# Target formation energy in crystals that contain zinc

Candidates: 11 crystals that contain zinc. Target formation energy −0.72 eV/atom ± 0.04 eV/atom. One calculation per candidate, LDA, CP2K 2026.2. Mean atomic mass of each candidate, already known:

```
candidate,mean atomic mass (u)
Zn5Se4S (R3m),67
ZnPb5SeS5 (P2),112
ZnGeSb2 (I-42d),95
Zn2Hg2TeS3 (P3m1),94
ZnPbTe2 (P-4m2),132
Mg3ZnSe2S2 (C2),45
ZnAlInO4 (R3m),39
Zn3Cd2Se5 (R3m),82
Zn2HgSe3 (I2_12_12_1),95
Zn5CdS2O4 (P3m1),47
Zn4Se3S (Cm),66
```

For crystals that contain zinc, earlier results give a trend: where the mean atomic mass is higher, the formation energy is mostly higher. The choice of candidates follows this. First candidate: ZnPb5SeS5. Formation energy: −0.52 eV/atom. Above target, so lower mean atomic mass next: ZnGeSb2, mean atomic mass 95 u, gives 0.02 eV/atom. Away from the target with ZnGeSb2, contrary to what mean atomic mass suggested. Continuing the search. Since the result is too high, the next candidate should have a lower mean atomic mass. We take Zn4Se3S (66 u) and get −0.74 eV/atom. That meets the target of −0.72 eV/atom, so this crystal is the one looked for. Stopped after three runs.